This entry searches 10 crystals of two elements for one with a density of 5.87 g/cm³, within 0.20 g/cm³. Candidates are calculated one by one with PBE in the unnamed plane-wave code.

For every candidate, the mean atomic mass is already known. It is listed below.

```
candidate           mean atomic mass (u)
MoS (CsCl type)                    64.00
KAl (Fd-3m)                        33.04
Si5O (P-62m)                       26.07
Ga2Cl (I4/mmm)                     58.30
GaAs (WC type)                     72.32
Ca3Bi (Cu3Au type)                 82.30
K2Ti (cubic Laves)                 42.02
Cu3N (Pm-3m)                       51.16
Ca3W (I4/mmm)                      76.02
Hf2N (I4/mmm)                     123.66
```

In earlier data on crystals of two elements, candidates whose mean atomic mass is higher mostly also have a density that is higher. The next pick relies on this.

The search starts with Si5O. The result is 2.62 g/cm³. Too low. Next is a crystal with a higher mean atomic mass, Cu3N at 51.16 u. Result: 6.06 g/cm³. This is the crystal searched for. The search ends.